The aim was to find the biaxial strain in the (11-20) plane at which the density of Ti2CrCN2 (P-3m1) reached 5.585 g/cm³, within 0.009 g/cm³. Each run was a PET-OMat-S calculation in UPET 0.3.1. No runs were possible at settings other than -2.25, -1.5, -0.75 and 0 %.

At 0 %, the first result was 5.468 g/cm³. At this point the result was too low. It is known that stretching a crystal usually lowers its density, so the search moved to -1.5 %. This gave 5.587 g/cm³.

This met the target within the tolerance. In all, two runs were made. Exactly 5.585 g/cm³ would have been reached at about -1.475 %, interpolating between the runs.